## Finding the pressure that gives MnB2 (P6/mmm) a chosen maximum atomic spin moment

For MnB2 (P6/mmm), the question is which pressure gives a maximum atomic spin moment of 1.85 μB within 0.01 μB. It is answered with LDA calculations, run in Quantum ESPRESSO. The calculations start from structures that had been relaxed beforehand with PBEsol. Calculations can be run only at the settings 0, 5, 10, 15 and 20 GPa, so the answer has to be taken from among these values.

The search starts at 15 GPa, with a result of 1.81 μB.

This lies below the target. To see which way the value moves, a second run is made at 10 GPa, which gives 1.86 μB.

The target, 1.85 μB, is reached within the tolerance, so the search ends.